# Pressure needed for a given density in ZnNiCu2 (P4/mmm)

This entry records a search for the pressure at which ZnNiCu2 (P4/mmm) attains a density of 9.393 g/cm³ to within 0.010 g/cm³, using PBEsol in VASP. Calculations for this entry are available only at 0, 1.5, 3, 4.5 and 6 GPa.

The search begins at 0 GPa, where the result is 9.116 g/cm³. Given that pressure raises the density, a result that is too low calls for a move toward 3 GPa. The run there gives 9.274 g/cm³.

Still short of the target after a step in the right direction, the next run goes on to 4.5 GPa and gives 9.349 g/cm³. A linear estimate from the last two results puts the target near 5.4 GPa, so the next run is at 6 GPa, the closest setting available, and gives 9.422 g/cm³. Between the neighbouring settings 4.5 GPa and 6 GPa the result passes the target of 9.393 g/cm³, but neither of them lands within the tolerance. The best available is 6 GPa, which gives 9.422 g/cm³, and a straight line drawn between the two results meets the target at about 5.4 GPa.